The runs below seek the pressure at which SrZrO3 (cubic perovskite) has a volume per atom of 14.40 Å³, within 0.05 Å³. All of them were carried out with PBE in Quantum ESPRESSO. Calculations in this data set can be run only at 0, 2.5, 5 and 7.5 GPa, and no intermediate settings are available.

A first calculation at 0 GPa returns 14.53 Å³.

The value so far was too high, and since pressure lowers the volume per atom, the search moved to 2.5 GPa, which gave 14.30 Å³. No available setting gives a result within the tolerance of the target. The two neighbouring settings 0 GPa and 2.5 GPa bracket 14.40 Å³, and the closer of them, 2.5 GPa, gives 14.30 Å³. A straight line between their results would reach the target at about 1.4 GPa.